The goal is to find the biaxial strain in the (001) plane at which the band gap of Ge2CO2 (I-4m2) comes to 2.80 eV, give or take 0.01 eV. The tool for this is HSE06@PBE, run in GPAW 26.7.0. Before these calculations, the structures had already been relaxed with PBE+D3(BJ). Runs were possible at a fixed set of values, namely -2.4, -1.6, -0.8 and 0 %.

We start at −1.6 %. The result is 2.84 eV. The result lies above the target. A second run, at −2.4 %, is needed to find the direction. It yields 2.88 eV. By a linear estimate, the target lies near −0.80 %. The next run uses the closest setting, −0.8 %. It returns 2.80 eV. The value falls within the tolerance. With three runs, the search is complete.